Candidates come from a set of 14 crystals of space group Pmm2, and PBE calculations in VASP give the effective electron mass of each in turn until one reaches 0.15 mₑ, within 0.03 mₑ.

Earlier calculations give the minimum direct gap of each candidate, as listed below.

```
candidate    minimum direct gap (eV)
ZrHf3S8                          0.8
HfSn3O8                          1.5
Hf3SnO8                          2.7
BaZr2GeO6                        3.4
BaSrZrTiO6                       2.5
Mg2Hg2Te3Se                      0.4
Zr2PdPtSiGe                      0.9
Ti2SnPb3O9                       1.9
MgCd2HgSe4                       0.5
Ba2Li2AsP                        0.6
Pb2SeS                           0.5
Cd8Te6SeS                        0.5
Sr2ZrPbO6                        1.2
ZrHf2SnO8                        2.4
```

The search draws on earlier results for crystals of space group Pmm2, which show that a larger minimum direct gap mostly comes with a larger effective electron mass. The first candidate is Ti2SnPb3O9, with an effective electron mass of 0.79 mₑ. This is too high, so the next candidate has a smaller minimum direct gap: Mg2Hg2Te3Se, at 0.4 eV. It gives 0.06 mₑ. The last two results suggest, by a linear estimate, a minimum direct gap of about 0.6 eV, so the next candidate is Ba2Li2AsP (0.6 eV). Its result is 0.15 mₑ. This crystal matches the target of 0.15 mₑ, so no further candidate is needed.